The pressure needed for a given bulk modulus of TiN (rock salt)

At which pressure does the bulk modulus of TiN (rock salt) reach 323.4 GPa, within 2.0 GPa? Calculations with PBEsol in Quantum ESPRESSO answer the question. Calculations are available only at 0, 2.5, 5, 7.5 and 10 GPa.

A first run at 0 GPa yields 302.1 GPa. The search began at the end of the range of settings, where the result came out too low. This leaves settings on one side only. With 5 GPa the calculation gives 323.2 GPa. The target is reached within the tolerance, and the search finishes here.